The biaxial strain in the (001) plane at which the volume per atom of Al5GaAs2P4 (Cm) reaches 21.120 Å³ within 0.050 Å³ is sought. It is determined by LDA calculations with CP2K. Only -2, -1, 0, +1 and +2 % are supported as settings for new runs.

A first run is made at 0 %, giving 20.716 Å³. It is known that stretching a crystal usually gives it more volume. With the current value too low, +1 % was therefore chosen next, and 20.966 Å³ was obtained.

A linear estimate from the last two runs puts the target near +1.6 %. At +2 %, the closest setting available, 21.211 Å³ is obtained. No setting meets the target. The target of 21.120 Å³ lies between the results for the neighbouring settings +1 % and +2 %, but neither result is within the tolerance. The closest is +2 %, with 21.211 Å³. A straight-line interpolation between the two reaches the target at about +1.6 %.

The table below gives every run described above, in the sequence in which the runs were carried out.

```
strain (%)  volume per atom (Å³)
0                         20.716
1                         20.966
2                         21.211
```